For 11 crystals that contain tin, the band gap is not yet known. The crystal that reaches 2.9 eV, within 0.1 eV, is located by calculating the candidates successively with r2SCAN in the unnamed plane-wave code.

Earlier calculations provide the formation energy for every candidate. These values are given in the following table.

| candidate | structure | formation energy (eV/atom) |
|---|---|---|
| BeCdSn2P4 | I-4 | −0.2131 |
| SnSeO5 | Pnma | −0.9442 |
| SnPb5O8 | P4_22_12 | −1.3548 |
| ZrHf2Ti4SnO16 | C2 | −3.2688 |
| Ni3Ag2Sn2 | Cm | 0.0890 |
| PdSn | NiAs type | −0.4910 |
| Zr3Sn | Pm-3n | −0.4051 |
| TiSi2GeSn2C2 | P3m1 | 0.5301 |
| Mg2SiGeSn2O10 | Cm | −2.1996 |
| Mg3ZrSn2O9 | P-3m1 | −2.1188 |
| EuSn3 | Cu3Au type | −0.4714 |

Among crystals that contain tin, a higher formation energy has generally gone together with a smaller band gap in earlier results, and the search makes use of this.

The first calculation concerns EuSn3, and the result is 0.0 eV. Being too low, this result points to a crystal with a lower formation energy. The choice falls on ZrHf2Ti4SnO16 (−3.2688 eV/atom), which yields 3.4 eV. Since the value is too high, Mg2SiGeSn2O10 is calculated next, its formation energy (−2.1996 eV/atom) being higher. The result is 2.8 eV. This crystal therefore meets the requirement, and the search ends.